This section seeks the biaxial strain in the (100) plane that brings the band gap of SiGeN2O (P2_1) to 4.81 eV, within 0.02 eV. The calculations are done with HSEsol in VASP 6.6.1. Prior to the calculations reported here, each structure was relaxed with PBE. Within this work, runs are possible at 0, +0.75, +1.5 and +2.25 % and at no other settings.

The first run, at 0 %, gives 5.16 eV. A value that is too high at an end of the range leaves just one direction to go. So the search moves to +1.5 %. This run gives 4.95 eV. From a straight line through the last two points, about +2.50 % should reach the target. Running at the nearest setting, +2.25 %, gives 4.82 eV. This is within the tolerance, so the search ends here.